This search targets a density of 6.14 g/cm³ (within 0.01 g/cm³) for Cd3HgTe3S (Pm) by varying the biaxial strain in the (100) plane. All runs use PBEsol in VASP. I could only run calculations at -0.5, 0, +0.5 and +1 %, so the answer is restricted to these settings.

At 0 %, the first calculation yields 6.21 g/cm³. At this point my result was too high. It is known that stretching a crystal usually lowers its density, so the next setting I chose was +0.5 %, and it yielded 6.18 g/cm³. Following a straight line through the last two runs, the target should lie near +1.17 %. The nearest available setting, +1 %, gives 6.14 g/cm³. This matches the target of 6.14 g/cm³ within the tolerance, so I stopped the search after three runs.

Below, the runs appear in the order of their execution.

```
strain (%)  density (g/cm³)
0                      6.21
0.5                    6.18
1                      6.14
```